Screening crystals that contain bromine by density

Here the goal is a density of 10.35 g/cm³, to within 0.30 g/cm³, among 12 crystals that contain bromine. I did the calculations one by one with PBE in VASP 6.6.1. Here are the candidates with their known mean atomic mass:

| candidate | structure | mean atomic mass (u) |
|---|---|---|
| HfBr | P4/mmm | 129.2 |
| RbBr | P4/nmm | 82.7 |
| H4BrN | P-43m | 16.3 |
| K3Br | Cu3Au type | 49.3 |
| CdGeTe4Br2 | I-42m | 106.9 |
| Li4BrF3 | Pmm2 | 20.6 |
| TaH3Br2 | R-3m | 57.3 |
| Au3Br2 | P-3m1 | 150.1 |
| LaBr3 | Cu3Au type | 94.7 |
| FeBr4 | P-43m | 75.1 |
| BiBrO | P4/nmm | 101.6 |
| Nb2Br | P4/mmm | 88.6 |

In earlier results for crystals that contain bromine, the ones with a higher mean atomic mass mostly had a higher density, which is what I used here.

1. First I calculated H4BrN and got 2.41 g/cm³.
2. That is too low. The next candidate has a higher mean atomic mass. It is HfBr, at 129.2 u, and it gives 10.51 g/cm³.

This is the one, and the search ends here.